We want the share of Sn replaced by Ge at which the lattice parameter a of SiSn (zinc blende) reaches 5.61 Å, within 0.02 Å. PET-OMAD-S calculations in UPET answer this. Only a fixed set of settings is available: 0, 25, 50, 75 and 100 %.

Run one uses 25 % and yields 5.88 Å. This is above the target. We do not yet know the direction, so a second run at 0 % follows. It yields 5.99 Å. The last two runs give a linear estimate of about 86 %. We choose 75 %, the closest setting, and find 5.65 Å. The direction is right, the step too short. At 100 % the result is 5.54 Å. We find no suitable setting. The target of 5.61 Å falls between the results for the neighbouring settings 75 % and 100 %. Both lie outside the tolerance. Of the two, 75 % comes closest with 5.65 Å. Interpolating in a straight line, we estimate the target at about 84 %.